The aim is to find which of 16 crystals that contain titanium has a formation energy of -1.03 eV/atom, within 0.10 eV/atom. The formation energy is calculated for one candidate at a time with r2SCAN in VASP 6.6.1.

The table lists the mean nearest-neighbour distance of each candidate, taken from earlier calculations.

| candidate | mean nearest-neighbour distance (Å) |
|---|---|
| Ti2SiGe (Cmmm) | 2.60 |
| Ti2Ta (Cmcm) | 2.78 |
| HfTiSn2S8 (C2/m) | 2.50 |
| TiRuO3 (Cc) | 1.96 |
| TiIrSi2 (Pmc2_1) | 2.39 |
| TiIr3 (Cu3Au type) | 2.73 |
| Hf4TiN5 (I4/mmm) | 2.20 |
| TiTaAl3Co3 (R-3m) | 2.63 |
| Sc2TiSbO6 (R3) | 2.03 |
| La2MgTiO6 (P4/mmm) | 2.08 |
| Ti6AlSn (P-3m1) | 2.85 |
| ZrHf2Ti2O10 (R3m) | 2.11 |
| TiAlPt2 (P4/mmm) | 2.66 |
| TiMoGe (R3m) | 2.58 |
| ZrTi2VSi8 (Pmm2) | 2.50 |
| K2TiAg2Te4 (P4_2/mcm) | 2.92 |

For crystals that contain titanium, earlier results link a larger mean nearest-neighbour distance with a higher formation energy in most cases. Candidates are picked on that basis.

The first candidate is TiIr3, with a formation energy of -0.79 eV/atom. Since the value is above the target, a crystal with a smaller mean nearest-neighbour distance is chosen next. This is TiAlPt2 (2.66 Å), which gives -1.04 eV/atom. The result matches the target of -1.03 eV/atom within the tolerance, so this crystal is the one sought.